The volume per atom of crystals of space group Cm: a screening for a target value

Which of 11 crystals of space group Cm has a volume per atom of 17.222 Å³, within 0.800 Å³? Calculations with optB88-vdW in CP2K 2026.2 are run for one candidate at a time. For each candidate the mean atomic mass is known in advance, as listed below.

<table>
<tr><th>candidate</th><th>mean atomic mass (u)</th></tr>
<tr><td>Hf4TeSe7</td><td>116.2</td></tr>
<tr><td>Sc2Al3GaN6</td><td>27.1</td></tr>
<tr><td>AlGa4SbAs4</td><td>72.7</td></tr>
<tr><td>ZrHfSe2S2</td><td>82.0</td></tr>
<tr><td>Zr3NbW2N6</td><td>68.2</td></tr>
<tr><td>TiSn2Se3S3</td><td>68.7</td></tr>
<tr><td>AlBPN</td><td>20.7</td></tr>
<tr><td>Bi3SbTe3SeS2</td><td>127.5</td></tr>
<tr><td>NbMoSe2S2</td><td>68.5</td></tr>
<tr><td>Al3GaIn2Sb5As</td><td>88.7</td></tr>
<tr><td>Cd6TeSeS4</td><td>84.1</td></tr>
</table>

Earlier results for crystals of space group Cm show that a higher mean atomic mass mostly goes with a larger volume per atom. This trend guides the choice of candidates.

1. First, ZrHfSe2S2 is examined. Its volume per atom is 24.206 Å³.
2. The value exceeds the target, so the search moves to a lower mean atomic mass. The next candidate, NbMoSe2S2, has 68.5 u. It yields 20.423 Å³.
3. A straight line through the last two results puts the target at a mean atomic mass of about 57.1 u. Of the remaining candidates, Zr3NbW2N6 comes nearest, with 68.2 u. It gives 11.610 Å³.

The search ends without a match. The results so far and the rule that guided the search put the mean atomic mass of the wanted crystal between 68.2 u and 68.5 u. None of the untried candidates falls in that range. The closest result was that of NbMoSe2S2, at 20.423 Å³.